Among 12 crystals that contain nitrogen, the target is an effective hole mass of 0.581 mₑ to within 0.030 mₑ. Calculations use LDA in CP2K and treat one candidate at a time. Lattice parameters and atomic positions were fixed at the values from a PBE relaxation.

Values of band gap from earlier calculations are available for all candidates and are shown in the following table.

```
candidate     structure  band gap (eV)
YSc2N3             Cmcm           0.42
AlGaInN3             Cm           1.25
YSc2Al2GaN6          C2           1.10
GaAlN2           Pmn2_1           2.75
YAl3B2N6           P3m1           2.25
Y4AlInN6           Pmmm           0.85
Al2Ga3In3N8          Cm           0.76
Y2Sc2AlIn3N8         P2           1.04
Si3Ge3N8             Pm           3.23
YSc2GaN4         I4/mmm           0.45
Sc2AlIn2BN6          Cm           1.30
Sc6GaInN8          Fmm2           1.18
```

Among crystals that contain nitrogen, a larger band gap has mostly gone with a larger effective hole mass in earlier results, and the search uses this as a guide.

Candidate 1, YSc2N3, yields 0.341 mₑ.

The result falls short of the target. Moving to a larger band gap, we take YSc2Al2GaN6 (1.10 eV), which gives 0.566 mₑ.

Result: YSc2Al2GaN6, with 0.566 mₑ, meets the target of 0.581 mₑ.